The search is among 11 crystals that contain zinc. The target is an effective hole mass of 0.349 mₑ, within 0.040 mₑ. Calculations are made singly, with PBEsol+U in VASP.

Values of band gap from earlier calculations are available for all candidates. They are shown here.

```
candidate,band gap (eV)
Zn5HgS6 (P3m1),1.12
MgZnO2 (P-6m2),2.17
Zn2SiGeP4 (I-4),1.04
Mg2ZnHgTeS3 (Cm),1.34
Zn2GaPN4 (I-4),3.09
ZnSnAsP (I2_12_12_1),0.51
Mg2ZnHgTe2S2 (Fmm2),0.95
ZnSiSbAs (I2_12_12_1),0.36
ZnSiAs2 (I-42d),1.05
ZnAl3GaCdO8 (R3m),2.91
MgZnCo4O8 (F-43m),2.26
```

Earlier results for crystals that contain zinc show that those with a larger band gap mostly have a larger effective hole mass. This is used to guide the choice.

The first candidate is ZnSiAs2. Its effective hole mass comes out as 0.166 mₑ. Too low a value is found. Next comes Mg2ZnHgTeS3, whose band gap is larger, at 1.34 eV. The result is 0.373 mₑ. This is the crystal that was looked for, and the search ends.